**Adjustment of the mean nearest-neighbour distance of Ti2SnPbO6 (P4/mmm) by variation of the pressure**

The mean nearest-neighbour distance of Ti2SnPbO6 (P4/mmm) is to be brought to 2.1397 Å, within 0.0010 Å, by choice of the pressure. Runs at several settings are calculated with PET-OMat-S in UPET 0.3.1. Runs may be carried out at 0, 1.5, 3, 4.5 and 6 GPa, and at no other settings.

A starting run at 4.5 GPa yields 2.1223 Å. It is known that pressure usually brings the atoms closer together. With the current value too low, the search was therefore moved to 1.5 GPa, which gave 2.1340 Å.

About 0.0 GPa is obtained as a linear estimate from the last two runs. 0 GPa is the nearest setting available, and 2.1402 Å is found there. This result is accepted, as it falls within the tolerance of the target. The search required three runs.